Which pressure gives KBrO3 (R3m) a volume per atom of 15.2 Å³, within 0.1 Å³? This is determined with PBEsol in VASP. Calculations can be run at 0, 1.5, 3 and 4.5 GPa only.

First run at 0 GPa: 16.6 Å³.

The current value is too high. It is known that pressure lowers the volume per atom. The next setting is therefore 1.5 GPa, giving 15.6 Å³.

Going further, to 3 GPa, gives 15.0 Å³.

Between the neighbouring settings 1.5 GPa and 3 GPa the result passes 15.2 Å³ without either coming within the tolerance. The nearest result is 15.0 Å³, for 3 GPa. A straight line between the two gives the target at about 2.5 GPa.